Among 9 crystals of space group Pmm2, a crystal with a maximum zone-centre phonon frequency without LO shift of 684 cm⁻¹, within 20 cm⁻¹, was sought. The maximum zone-centre phonon frequency without LO shift was calculated for one candidate at a time with MACE-MPA-0 in MACE.

The candidates and their known values of mean atomic mass are given in the table below.

```
candidate    mean atomic mass (u)
Fe2Co3Ni2Pd                  64.0
CoAg2Sn                      98.3
CsGaSO                       62.7
LiAgGeO3                     39.2
Zr2HfVO8                     45.0
CdHgPCl                      94.9
AuSn2PO6                     56.1
Ir8SiGe3                    148.6
In2Ag4SnSb                  112.7
```

For crystals of space group Pmm2, earlier results indicate that the maximum zone-centre phonon frequency without LO shift tends to be lower when the mean atomic mass is higher. This was used to select the next candidate.

First, CoAg2Sn was calculated. The result is 176 cm⁻¹. Since the value falls short of the target, LiAgGeO3 was taken next because of its lower mean atomic mass of 39.2 u. The result is 805 cm⁻¹. A straight line through the last two results puts the target at a mean atomic mass of about 50.6 u. Of the remaining candidates, AuSn2PO6 (56.1 u) comes nearest and gives 696 cm⁻¹. This crystal meets the criterion, and the search stops here.